The aim is a uniaxial stress of -4.4 GPa for CoIrRuW (Pmmm), within 0.5 GPa. The strain along [100] under uniaxial stress required is searched for with PBEsol in VASP 6.6.1. No settings other than -1.5, -0.75, +0.75 and +1.5 % were considered in the runs.

The first calculation, at -0.75 %, results in -2.7 GPa. It is known that more stretching needs more tensile stress. As the current value is too high, -1.5 % is run next and gives -5.4 GPa. The results for the neighbouring settings -1.5 % and -0.75 % bracket the target of -4.4 GPa, and no setting in between is available. Neither is within the tolerance. -1.5 % is closest, with -5.4 GPa. By linear interpolation the target corresponds to about -1.22 %.